Which of 9 crystals that contain cadmium has a longitudinal speed of sound of 4.191 km/s, to within 0.080 km/s? To answer this, the longitudinal speed of sound is calculated for one candidate at a time, with MACE-MPA-0 in MACE.

For each candidate, the mean nearest-neighbour distance is already known from previous calculations. These values are collected below.

| candidate | mean nearest-neighbour distance (Å) |
|---|---|
| CaCdAsCl (P-6m2) | 2.71 |
| Mg6ZnCdS8 (Cmmm) | 2.59 |
| MgCd2HgS4 (P1) | 2.52 |
| ScInCdSe4 (P222) | 2.62 |
| Ba2CdO3 (Pnma) | 2.45 |
| CsCdCl3 (cubic perovskite) | 2.89 |
| AlCd2Cu (Pm) | 2.64 |
| Zn2CdCuO4 (P3m1) | 2.02 |
| Ca2ZnCdO4 (Cm) | 2.13 |

Within crystals that contain cadmium, earlier calculations suggest that a larger mean nearest-neighbour distance usually comes with a lower longitudinal speed of sound. That tendency guides which candidate is tried next.

The search begins with MgCd2HgS4, for which the calculation gives 3.856 km/s. Since the value falls short of the target, the next candidate should have a smaller mean nearest-neighbour distance. This is Ba2CdO3, at 2.45 Å, which yields 4.178 km/s. The result fits the target, so this is the crystal in question. In all, two runs were made.